The aim is a band gap of 4.791 eV for Al2O3 (C2/m), within 0.010 eV. The biaxial strain in the (001) plane required is searched for with PBE+D3 in CP2K 2026.2. All calculations were performed on structures relaxed with PBEsol. No settings other than -3, -2, -1 and 0 % were considered in the runs.

At 0 %, the first run yields 4.605 eV. Since the value at the extreme setting was already too low, the search is limited to the settings on one side. -2 % is tried next and gives 4.797 eV. This is within the tolerance, and the search is ended.